# Finding the pressure at which MnCo2Si (Heusler) reaches a target lattice parameter a

At which pressure does the lattice parameter a of MnCo2Si (Heusler) reach 5.5571 Å, within 0.0030 Å? We answer this with PBEsol calculations in GPAW. The available runs cover 0, 2.5, 5 and 7.5 GPa, and no other settings.

The calculation at 0 GPa comes out at 5.5766 Å. So far the value is too high. Since pressure usually shortens the lattice parameters, the next run uses 5 GPa, which gives 5.5406 Å. A linear estimate based on the last two runs points to about 2.7 GPa. We take the nearest available setting, 2.5 GPa, which gives 5.5581 Å. That meets the target of 5.5571 Å within the tolerance, and the search ends.